**Finding the right pressure for a chosen lattice parameter a in Al3GaSb4 (P-4m2)**

Calculations with LDA, run in VASP, are used here to find the pressure that brings the lattice parameter a of Al3GaSb4 (P-4m2) to 4.169 Å within 0.008 Å. The calculations can only be run at a fixed set of settings: 0, 2, 4 and 8 GPa.

A first calculation is made at 0 GPa. It returns 4.328 Å. It is well established that pressure usually shortens the lattice parameters. Given that the current value is too high, 4 GPa is the natural next choice, and it yields 4.240 Å. Drawing a straight line through the last two results points to roughly 7.2 GPa. The closest setting on offer, 8 GPa, yields 4.171 Å. Close enough: the search is complete.

Laid out in order, the runs described above look like this.

| pressure (GPa) | a (Å) |
|---|---|
| 0 | 4.328 |
| 4 | 4.240 |
| 8 | 4.171 |